For Cd4TeS3 (Amm2), the aim is a density of 5.17 g/cm³, within 0.02 g/cm³, by adjusting the share of S replaced by Se. Each run is calculated with PBE in CP2K. No settings other than 0, 33.3, 66.7 and 100 % were accessible to the calculations.

The initial run at 33.3 % yields 5.01 g/cm³. Since the value is too low and one run leaves the direction open, the next run is at 0 %, giving 4.84 g/cm³. A straight line through the last two runs reaches the target at about 65 %. The nearest available setting, 66.7 %, gives 5.17 g/cm³. This falls within the tolerance, which concludes the search.